The following question is considered: at which biaxial strain in the (001) plane is a minimum direct gap of 4.76 eV obtained for Ga2O3 (C2/m), within 0.02 eV? It is answered by calculations with PBE0@PBE in GPAW. The crystal structures had been relaxed beforehand with PBEsol. The settings open to calculation are restricted to -3, -2, -1 and 0 %.

The first run, at −1 %, gives 4.89 eV.

The value obtained is too high. To establish which way to go, a further run is carried out at −2 %, which yields 5.00 eV.

If the last two runs are joined by a straight line, the target is reached at about +0.2 %. The nearest setting that can be used is 0 %, where the value is 4.75 eV.

This is within the tolerance, and the search ends.

For reference, the runs are summarised below in the sequence in which they were made.

```
strain (%)  minimum direct gap (eV)
−1                             4.89
−2                             5.00
0                              4.75
```